### Finding a target bulk modulus among crystals that contain oxygen

Goal: among 16 crystals that contain oxygen, find one with a bulk modulus of 147.26 GPa within 6.00 GPa. Each candidate is calculated in turn with PBE using VASP. Known values of the formation energy, from earlier calculations, for each candidate:

\begin{tabular}{lrr}
\hline
candidate & structure & formation energy (eV/atom) \\
\hline
Eu3GaO & Pm-3m & -1.34 \\
Ca6Ge2SO & Fm-3m & -1.25 \\
BaNa2MgN2O8 & P-3 & -1.24 \\
GeO2 & P3\_121 & -1.61 \\
Mg2ZrSnO6 & P4/mmm & -2.01 \\
SrMgC2O6 & Pmc2\_1 & -2.11 \\
HfGe2SnO8 & C222 & -2.01 \\
MgTiCu2O4 & C2/m & -2.00 \\
BaSr2TiSn2O9 & P-3m1 & -2.51 \\
ScAl2GaO6 & P-3m1 & -2.82 \\
Mg3ZnO4 & R-3m & -2.37 \\
ZnO & P4\_2/mnm & -1.41 \\
LaAl2BiO6 & P4/mmm & -2.67 \\
SrZrAl2O6 & P4/mmm & -2.93 \\
YTaO4 & Cmmm & -3.16 \\
Ba2ZnSeO6 & Fm-3m & -1.70 \\
\hline
\end{tabular}

The choice is guided by earlier results for crystals that contain oxygen: where the formation energy is higher, the bulk modulus is mostly lower. With GeO2 as the starting point, the result is 37.53 GPa. Since the result falls short of the target, ScAl2GaO6 follows, with a lower formation energy of -2.82 eV/atom, and yields 195.96 GPa. Linear estimate: a formation energy near -2.45 eV/atom. The closest remaining candidate is BaSr2TiSn2O9 at -2.51 eV/atom, which yields 148.05 GPa. The search ends here, after three runs: this crystal meets the target, 147.26 GPa.